# Finding the strain along [110] under uniaxial stress that gives NbAs (I4_1md) a chosen volume per atom

This search looks for the strain along [110] under uniaxial stress that gives NbAs (I4_1md) a volume per atom of 17.687 Å³, to within 0.010 Å³. Each run is a BEEF-vdW calculation in VASP. Calculations are available only at -2.25, -1.5, -0.75 and 0 %.

The search starts at -2.25 %. This gives 17.589 Å³. The last result was too low. In general, stretching a crystal usually gives it more volume. This led to -1.5 % as the next setting, with a result of 17.660 Å³.

The target is still further on. The next run is made at 0 %. It gives 17.795 Å³. The results at -1.5 % and 0 % lie on either side of the target. So -0.75 % is tried next. It gives 17.735 Å³. The search found no setting within the tolerance. The target of 17.687 Å³ falls between the results for -1.5 % and -0.75 %. No setting lies between these two. The best result is that for -1.5 %, 17.660 Å³. A linear estimate puts the target at about -1.23 %.